The aim is to find the biaxial strain in its plane at which the density of states near the Fermi level of SrHfTe6 (single layer) reaches 0.487 states/eV per atom, within 0.006 states/eV per atom. Calculations with PBE in FLEUR MaX-R8.1 answer this. Structural relaxation preceded these calculations and was done with PBEsol. Runs could be carried out at 0, +1, +2 and +4 % and at no other setting.

A first calculation is made at +2 %. It yields 0.418 states/eV per atom. The value falls short of the target. A second setting, 0 %, is tried to see how the result responds. It gives 0.363 states/eV per atom. A linear estimate puts the target at roughly +4.5 %. The nearest setting, +4 %, gives 0.484 states/eV per atom. This value is within the tolerance. The search ends after three runs.